### Finding the biaxial strain in the (0001) plane that gives Zn2AlGa3O8 (R-3m) its wanted mean nearest-neighbour distance

At which biaxial strain in the (0001) plane does the mean nearest-neighbour distance of Zn2AlGa3O8 (R-3m) reach 1.9723 Å, within 0.0009 Å? Calculations with MACE-MPA-0 in MACE answer this. The available runs use -1.5, -0.75, 0, +0.75 and +1.5 %, and nothing lies in between.

We start at -1.5 % and obtain 1.9620 Å. At this point the value is too low. The next run uses 0 %, because stretching a crystal usually moves its atoms apart, and it gives 1.9724 Å. The search ends here, since the result matches 1.9723 Å within the tolerance. Exactly 1.9723 Å would correspond to about -0.014 %, interpolating between the runs.